Which of 11 crystals with the wurtzite structure attains a minimum direct gap of 2.085 eV, within a tolerance of 0.100 eV? Candidates are calculated in turn, at the PBEsol level in FLEUR. Before these calculations, the structures were relaxed using LDA. The candidates, together with their mean atomic mass, already known, are set out below.

| candidate | mean atomic mass (u) |
|---|---|
| ZnS | 48.7 |
| CdS | 72.2 |
| GaN | 41.9 |
| AlSb | 74.4 |
| CdSe | 95.7 |
| GaP | 50.3 |
| AlAs | 51.0 |
| AlP | 29.0 |
| BN | 12.4 |
| AlN | 20.5 |
| SiGe | 50.4 |

The choice is guided by earlier results for crystals with the wurtzite structure, in which the minimum direct gap is mostly smaller where the mean atomic mass is higher.

1. The first candidate is SiGe, whose minimum direct gap comes out at 0.452 eV.
2. This is too low, so a crystal with a lower mean atomic mass is taken next: AlP, whose mean atomic mass is 29.0 u. It gives 2.399 eV.
3. On a linear estimate from the last two results, the target corresponds to a mean atomic mass of roughly 32.5 u. The closest remaining candidate is GaN, at 41.9 u, which yields 2.053 eV.

The target of 2.085 eV is matched to within the tolerance, and the search among the crystals stops here.